# Screening of crystals that contain cadmium for a chosen minimum direct gap

Among 12 crystals that contain cadmium, one with a minimum direct gap of 1.2 eV, within 0.1 eV, was sought by calculating candidates in sequence with VASP and HSE06. The crystal structures were relaxed beforehand with a different method, r2SCAN.

Below, each candidate is listed with its mean atomic mass, which is already known.

```
candidate            mean atomic mass (u)
CdPb4Te4S (R3m)                    148.37
CdFe2O4 (I4_1/amd)                  41.16
Rb2CdSeSO6 (R-3m)                   44.58
Cs2CdPbBr6 (P4/mmm)                106.49
Cd2Pb2TeS3 (R3m)                   107.88
ZnCd2Se3 (P3m1)                     87.85
MgCdSe2 (I-42d)                     73.66
BaSrCdP2 (Cmc2_1)                   79.86
Mg2Zn2CdTe5 (I-4m2)                 92.98
MgZnCd2O4 (R3m)                     47.31
Mg2CdN2 (P-3m1)                     37.81
Zn2Cd2SeS3 (P3m1)                   66.34
```

Earlier results show a tendency among crystals that contain cadmium: a higher mean atomic mass mostly goes with a smaller minimum direct gap. This served as a guide for the choice. A first calculation for Cs2CdPbBr6 gave 2.7 eV. The value was too high. CdPb4Te4S has a higher mean atomic mass (148.37 u) and gave 1.1 eV. With this result inside the tolerance, this crystal is the one sought, found after two runs.